**Search over biaxial strain in the (0001) plane for a wanted volume per atom of Zn2SeS (P3m1)**

The volume per atom of Zn2SeS (P3m1) is to reach 21.95 Å³ within 0.06 Å³. The biaxial strain in the (0001) plane needed is found by calculations with rVV10 in Quantum ESPRESSO 7.5. Of all settings, only 0, +1, +2 and +3 % can be used for runs.

At +1 %: 22.13 Å³. The value so far is too high. Since stretching a crystal usually gives it more volume, the next setting is 0 %, which gives 21.82 Å³. The available settings cannot reach 21.95 Å³ within tolerance. It falls between the results for the neighbours 0 % and +1 %, of which 0 % is nearer at 21.82 Å³. Linear interpolation suggests a setting of about +0.4 %.